At which strain along [001] under uniaxial stress does the mean nearest-neighbour distance of Sc2GaN3 (I4/mmm) come to 2.11 Å, give or take 0.01 Å? We answer this with PET-OMat-S runs in UPET. The available settings are limited to -3.6, -2.4, -1.2 and 0 %, and the answer must be sought among these.

We started at 0 % and got 2.17 Å. The value so far is too high. Since stretching a crystal usually moves its atoms apart, the next run uses −1.2 %, which gives 2.14 Å. A straight line through the last two runs hits the target at about −2.4 %. The nearest available setting is −2.4 %, which gives 2.11 Å. That is within the tolerance, so the search stops here after three runs.